# Selecting from crystals with the wurtzite structure by their minimum direct gaps

Among 8 crystals with the wurtzite structure, we look for one whose minimum direct gap comes to 0.52 eV, allowing 0.09 eV. The minimum direct gap is obtained with PBE+rVV10L in VASP, candidate by candidate. For every candidate the volume per atom is already known from earlier calculations. The table below collects these values.

| candidate | volume per atom (Å³) |
|---|---|
| CdSe | 29.3 |
| BP | 11.7 |
| InP | 26.1 |
| CdS | 25.6 |
| CdTe | 35.5 |
| SiC | 10.5 |
| SnC | 16.4 |
| GaN | 11.7 |

Among crystals with the wurtzite structure, a larger volume per atom has mostly gone together with a smaller minimum direct gap in earlier results, and the search makes use of this.

For SnC, the first candidate, the calculation gives 0.80 eV. Being too high, the value points to a larger volume per atom. Accordingly, InP (26.1 Å³) is calculated next, giving 0.54 eV. This crystal is the one sought, and the search ends after two runs.